The aim is the biaxial strain in its plane giving In2GeTe4 (single layer) a mean nearest-neighbour distance of 2.896 Å, within 0.002 Å, found by r2SCAN calculations in VASP. Results are available solely for -1.5, -0.75, 0, +0.75 and +1.5 %.

The first run, at 0 %, gives 2.911 Å.

The value so far is too high. Since stretching a crystal usually moves its atoms apart, the next run uses -1.5 %, which gives 2.896 Å.

As this lies within the tolerance, no further runs are needed. The search took two runs.